The aim of this search is to find the biaxial strain in the (0001) plane at which the volume per atom of Co2Ni2Pt (R3m) reaches 11.90 Å³, within 0.03 Å³. The question is answered with PET-OMat-S calculations in UPET 0.3.1. Only the settings -1.2, 0, +1.2 and +2.4 % are available for the runs.

The first calculation, at +1.2 %, gives 12.29 Å³. Stretching a crystal usually gives it more volume, as is known from physics. With the current value too high, this fixes the side on which the next setting lies, and 0 % was therefore run. Its result was 12.09 Å³. A linear estimate from the last two points puts the target at roughly -1.1 %. The next run is therefore made at -1.2 %, the nearest available setting, and gives 11.88 Å³. With this result the target of 11.90 Å³ is met within the tolerance, and the search ends.

Each of the runs mentioned above is listed in the table that follows, in the order of calculation.

```
strain (%)  volume per atom (Å³)
1.2                        12.29
0                          12.09
-1.2                       11.88
```